**Screening of crystals that contain indium for a given bulk modulus**

Calculations with PBEsol in ABINIT 10.8.3 were used to find which of 8 crystals that contain indium has a bulk modulus of 124 GPa, within 5 GPa. We calculated one candidate at a time. The formation energy of each candidate is known from earlier calculations and is listed below.

| candidate | formation energy (eV/atom) |
|---|---|
| AlInO3 (R3c) | −2.32 |
| ZnIn2 (fluorite) | 0.04 |
| YScInN3 (I4mm) | −1.23 |
| In6SbP5 (P3m1) | −0.14 |
| InBAsP (Pmn2_1) | 0.01 |
| CuInS2 (P-4m2) | −0.51 |
| AlGaIn2O6 (P-6m2) | −2.06 |
| ScInN2 (P3m1) | −0.92 |

Earlier results for crystals that contain indium show that those with a higher formation energy mostly have a lower bulk modulus. This trend guides the choice of candidates.

1. For the first candidate, AlInO3, the bulk modulus came out as 181 GPa.
2. The last result exceeded the target. We therefore moved to a higher formation energy and calculated ScInN2 (−0.92 eV/atom), obtaining 127 GPa.

It is therefore the crystal that was looked for. The search required two runs.